The question here is which of 13 crystals that contain hydrogen has a volume per atom of 33.1 Å³, within 0.7 Å³. The volume per atom is calculated with PBE in VASP 6.6.1, one candidate at a time. For all candidates the mean atomic mass is already known. It is listed here.

```
candidate  structure  mean atomic mass (u)
MgWH5         P6/mmm                 30.46
KH2Cl3        P6/mmm                 24.58
CsGaH4          Pnma                 34.44
CoH3        P6_3/mcm                 15.49
Ta4H3         P4/mmm                103.83
ZrH5          P6/mmm                 16.04
ZnH2I4        P4/mmm                 82.14
H6C3NO           P-1                  6.55
Ta2H3          P-3m1                 72.98
Ti3H2          P-4m2                 29.12
BaH           I4/mmm                 69.17
InH2F3        P6/mmm                 28.97
LiH          WC type                  3.97
```

We rely on a trend seen in earlier results for crystals that contain hydrogen. Those with a higher mean atomic mass mostly have a larger volume per atom.

For the first candidate, Ti3H2, the volume per atom comes out as 11.1 Å³. Too low. Moving to a higher mean atomic mass, the search takes ZnH2I4, at 82.14 u, which returns 32.9 Å³. So this is the crystal that was looked for, and no further candidates need to be checked.